### Finding the pressure at which ZnPb2Te3 (I4/mmm) reaches a target lattice parameter c

To answer at which pressure the lattice parameter c of ZnPb2Te3 (I4/mmm) reaches 18.39 Å within 0.01 Å, runs with PBE in CP2K 2026.2 are carried out. Within this work, runs are possible at 0, 0.5, 1 and 2 GPa and at no other settings.

At 0 GPa, the first run yields 18.64 Å. It is known that pressure usually shortens the lattice parameters. With the present value too high, the next run therefore uses 1 GPa, which yields 18.50 Å.

According to a linear estimate from the last two runs, the target lies near 1.79 GPa. The closest available setting, 2 GPa, gives 18.39 Å. Here the tolerance is met, and the search stops after three runs in total.